### Target mean nearest-neighbour distance for InF3 (ReO3 type): search over biaxial strain in the (110) plane

Goal: a mean nearest-neighbour distance of 2.0658 Å for InF3 (ReO3 type), within 0.0020 Å, by varying the biaxial strain in the (110) plane. All runs use PBE in VASP. Runs are possible only at -3, -2, -1 and 0 %.

A first run at 0 % yields 2.0965 Å. The value is too high, and stretching a crystal usually moves its atoms apart. The next setting is therefore -1 %, with a result of 2.0859 Å. The last two runs give a linear estimate of about -2.9 %, so the next run is at -3 %, the nearest available setting. It gives 2.0649 Å. That is close enough to 2.0658 Å, and no further runs are made.